**Which of the crystals of space group P4/mbm that contain boron has the lattice parameter c we want**

The question is which of 9 crystals of space group P4/mbm that contain boron has a lattice parameter c of 4.031 Å, within 0.030 Å. I calculated the lattice parameter c for one candidate at a time, with r2SCAN in GPAW 26.7.0. Each candidate's mean atomic mass is already available. I list them below.

| candidate | mean atomic mass (u) |
|---|---|
| LuB4 | 43.64 |
| YB4 | 26.43 |
| FeRe2B2 | 89.98 |
| OsRe2B2 | 116.85 |
| YB2C2 | 26.91 |
| TaNb2B2 | 77.68 |
| LaB2C2 | 36.91 |
| Mo3B2 | 61.89 |
| LuB2C2 | 44.12 |

Earlier results for crystals of space group P4/mbm that contain boron show that those with a higher mean atomic mass mostly have a smaller lattice parameter c. I used that to choose among the candidates.

The search began with FeRe2B2. That gives 3.428 Å. Too low, so I picked YB2C2, whose mean atomic mass is lower at 26.91 u. Its result is 3.579 Å. This falls short. YB4 has a lower mean atomic mass, 26.43 u, so I tried it next. It gives 4.016 Å. That matches the target of 4.031 Å. The search ends with this crystal, after three runs.